For GaIn2As2P (Immm), the pressure is sought at which the mean nearest-neighbour distance equals 2.651 Å to within 0.002 Å. The calculations employ PBEsol and were run in VASP. Only the settings 0, 1, 2 and 4 GPa are open to calculation in the present work.

The initial run was made at 0 GPa and produced 2.668 Å. It is established that pressure usually brings the atoms closer together. Given that the value so far is too high, the next setting to examine is 1 GPa, and its result is 2.659 Å.

A straight line through the last two runs reaches the target at about 1.9 GPa. The nearest available setting is 2 GPa, which gave 2.650 Å. The search is therefore complete, having required three runs in total.

The following table records each of these runs in the sequence in which it was performed.

```
pressure (GPa)	mean nearest-neighbour distance (Å)
0	2.668
1	2.659
2	2.650
```